We looked for the pressure at which the lattice parameter c of OsO2 (rutile) comes to 3.1893 Å, give or take 0.0010 Å. All runs were done with PBEsol in VASP 6.6.1. Keep in mind that results exist only at 0, 5, 10 and 15 GPa.

The search begins at 0 GPa, with a result of 3.1924 Å. So far the result is too high. We know that pressure usually shortens the lattice parameters, so the search moves to 10 GPa. That run gives 3.1786 Å. Somewhere between 0 GPa and 10 GPa the target is reached. A run at 5 GPa, in that range, gives 3.1850 Å. The results for 0 GPa and 5 GPa bracket the target of 3.1893 Å, and there is no setting between them. Neither is within the tolerance, so the search stops without a match. The nearest result is 3.1924 Å, from 0 GPa. Connecting the two results by a straight line, the target is met at about 2.1 GPa.